Target: a minimum direct gap of 1.23 eV ± 0.07 eV, among 12 films with (100) faces. Each minimum direct gap is calculated individually with PBEsol in GPAW.

For each candidate, the mean nearest-neighbour distance is already known from previous calculations:

\begin{tabular}{lrrr}
\hline
candidate & crystal structure & film & mean nearest-neighbour distance (Å) \\
\hline
Al2InSbAs2(100) & Imm2 & 10.5 Å & 2.51 \\
SnO2(100) & I4/m & 16.0 Å & 2.04 \\
Al2InP3(100) & I-4m2 & 7.9 Å & 2.38 \\
AlGa4As5(100) & Imm2 & 4.0 Å & 2.41 \\
HfO2(100) & Pca2\_1 & 10.4 Å & 2.01 \\
HfTiO4(100) & P2\_1 & 9.7 Å & 1.95 \\
ZnP2(100) & Pna2\_1 & 4.6 Å & 2.22 \\
BaTe3(100) & P-42\_1m & 15.8 Å & 3.12 \\
Pb6TeSe2S3(100) & C2/m & 19.2 Å & 2.87 \\
NaAs(100) & P2\_12\_12\_1 & 5.9 Å & 2.64 \\
BaHfTe3(100) & Pnma & 12.0 Å & 2.91 \\
Al2GaAs3(100) & Imm2 & 8.0 Å & 2.44 \\
\hline
\end{tabular}

The choice of candidate follows a trend seen in earlier results for films with (100) faces: a larger mean nearest-neighbour distance mostly comes with a smaller minimum direct gap.

First, Al2InSbAs2(100) is calculated, giving a minimum direct gap of 0.92 eV.

The result is below the target. We move to a smaller mean nearest-neighbour distance and try AlGa4As5(100) (2.41 Å), which gives 1.62 eV.

The last two results, on a straight line, reach the target at a mean nearest-neighbour distance of about 2.47 Å. We take Al2GaAs3(100) (2.44 Å), the nearest remaining, and get 1.27 eV.

It is the crystal that was looked for, found after three runs.